I look among 9 crystals that contain nitrogen for one with a longitudinal speed of sound of 8.547 km/s, within 0.100 km/s. Each candidate is calculated separately with PBEsol in the unnamed code.

For each candidate I already have the mean atomic mass, shown in the table below.

| candidate | structure | mean atomic mass (u) |
|---|---|---|
| Ta2WMoN4 | Amm2 | 87.2 |
| ZrNb2CN2 | P3m1 | 52.8 |
| NbVN2 | Pmm2 | 43.0 |
| SrTaNO2 | I4/mcm | 62.9 |
| Nb4CN2 | I4/mmm | 58.8 |
| LuTaN2 | P6_3/mmc | 96.0 |
| Nb4MoCN4 | P3m1 | 53.6 |
| Y4TaN5 | I4 | 60.7 |
| Zr2Ta2CN | P3m1 | 95.1 |

For crystals that contain nitrogen, a higher mean atomic mass has mostly gone with a lower longitudinal speed of sound in earlier results, and this guides my choice.

I begin the search with NbVN2 and obtain 9.410 km/s. Since the value is too high, I move to Nb4MoCN4, whose mean atomic mass is higher at 53.6 u. The result is 8.594 km/s. That fits 8.547 km/s within the tolerance, and the search ends after two runs.